## Volume per atom of AlSb (zinc blende) and the biaxial strain in the (111) plane required for a given value

At what biaxial strain in the (111) plane does the volume per atom of AlSb (zinc blende) reach 30.203 Å³, within 0.080 Å³? Calculations with PBEsol+SOC in VASP are used to answer this. Results can be obtained at -2, -1, 0, +1 and +2 % and at no other setting.

Starting at 0 %, one obtains 29.352 Å³. The last value was too low, and stretching a crystal usually gives it more volume. Accordingly, +1 % is tried next and yields 29.773 Å³. A linear estimate from the last two results places the target near +2.0 %. The closest setting that can be used is +2 %, which yields 30.201 Å³. The result meets the target within the tolerance, and the search stops here, after three runs.